This search goes through 11 films that contain oxygen to find an electron affinity of 5.97 eV, within 0.20 eV. One candidate is calculated at a time, using r2SCAN in VASP. The structures were relaxed with a different method, PBE, before these calculations. Previous calculations provide the band gap for all candidates:

| candidate | crystal structure | film | band gap (eV) |
|---|---|---|---|
| BaMgC2O6(11-20) | R-3m | 5.1 Å | 4.62 |
| CdSnO3(100) | C2/m | 5.8 Å | 1.39 |
| YNbO4(100) | P2_1 | 10.4 Å | 3.22 |
| Hf2SeO3(100) | – | 10 Å, Se at the surface | 1.24 |
| Mg2As2O7(110) | C2/m | 5.2 Å | 3.76 |
| GePbO4(010) | Cmmm | 13.7 Å | 0.22 |
| SrHfO3(100) | I4/mcm | 5.8 Å | 4.14 |
| LaBO3(010) | P2_1/m | 10.3 Å | 4.33 |
| MgZnO2(11-20) | R3m | 8.2 Å | 2.37 |
| TaNbO5(010) | Cm | 3.9 Å | 3.11 |
| PbSb2O6(11-20) | P-31m | 5.4 Å | 2.98 |

Earlier results for films that contain oxygen show that those with a larger band gap mostly have a smaller electron affinity. This guides the choice of the next candidate. For a start, TaNbO5(010) is taken. Its electron affinity is 3.95 eV. The value lies below the target, so the next candidate needs a smaller band gap. CdSnO3(100), with 1.39 eV, gives 5.91 eV. This crystal meets the target, which ends the search after two runs.